Sought among 9 films with (001) faces: an ionisation energy of 6.983 eV, within 0.100 eV. Candidates are calculated one at a time with r2SCAN+D3(BJ) in the unnamed code.

Known mean nearest-neighbour distances of the candidates, taken from earlier calculations, are listed below.

| candidate | crystal structure | film | mean nearest-neighbour distance (Å) |
|---|---|---|---|
| CO2(001) | P4_12_12 | 12.7 Å | 1.3383 |
| Ag2SeO4(001) | Fddd | 12.5 Å | 1.8573 |
| HfO2(001) | P2_1/c | 7.9 Å | 1.9863 |
| ScN(001) | rock salt | 4.5 Å | 2.1302 |
| Li9Bi2Sb(001) | Immm | 14.0 Å | 2.7475 |
| SiO2(001) | rutile | 9.4 Å | 1.7087 |
| Na2Be2O3(001) | P2_1/c | 12.3 Å | 1.7741 |
| BaTiS4(001) | C2/c | 13.9 Å | 2.3154 |
| SnO2(001) | rutile | 9.7 Å | 1.9973 |

Previous results for films with (001) faces mostly pair a larger mean nearest-neighbour distance with a lower ionisation energy, and candidates are chosen accordingly.

First candidate: Na2Be2O3(001), 4.907 eV.

Below the target, so a smaller mean nearest-neighbour distance is tried next. CO2(001), at 1.3383 Å, gives 9.433 eV.

The last two results, joined linearly, point to a mean nearest-neighbour distance of about 1.5742 Å. Of those left, SiO2(001) is closest (1.7087 Å). Result 7.008 eV.

This crystal is the one looked for, and the search ends here.